# Finding the pressure that gives KMgF3 (cubic perovskite) a target band gap

At which pressure does the band gap of KMgF3 (cubic perovskite) come to 6.99 eV, within 0.01 eV? Calculations with PBE in the unnamed plane-wave code answer the question. Runs exist only at the following settings: -2, -1, 0, 0.3, 0.7, 1.5, 3, 5, 7.5 and 10 GPa.

The first run, at 0 GPa, gives 6.96 eV. Since the value is too low and one run gives no direction, the next run goes to 0.7 GPa. It returns 7.03 eV. The last two runs, joined by a straight line, point to about 0.30 GPa. The closest available setting, 0.3 GPa, gives 6.99 eV. This value falls within the tolerance of the target, so the search ends here after three runs.